To find an ionisation energy of 6.4 eV within 0.1 eV among 8 films with (010) faces, candidates are calculated one at a time with SCAN in GPAW. The structures had been relaxed with PBEsol before these calculations. Values of band gap for all candidates, taken from earlier calculations, are as follows.

```
candidate,crystal structure,film,band gap (eV)
Al3As2P(010),Cc,17.9 Å,1.24
AlGaB2N4(010),Cm,7.1 Å,2.43
Li5BrCl4(010),Immm,10.3 Å,5.70
NaAgH2F4(010),C2/m,8.8 Å,3.09
Si3Ge4C(010),Cm,3.8 Å,0.61
AlH3(010),Pnnm,11.0 Å,3.39
Al3Ga2As3P2(010),Cm,4.0 Å,2.14
Sr2Ca2H7Br(010),–,"14 Å, Br at the surface",3.58
```

Earlier results for films with (010) faces show that those with a larger band gap mostly have a higher ionisation energy, which guides the choice.

First, Al3Ga2As3P2(010) is calculated, giving 5.9 eV.

This is too low, so a crystal with a larger band gap follows: Sr2Ca2H7Br(010) (3.58 eV), which gives 6.1 eV.

Too low. The next candidate has a larger band gap: Li5BrCl4(010), at 5.70 eV, gives 6.5 eV.

It is thus the crystal sought, identified after three runs.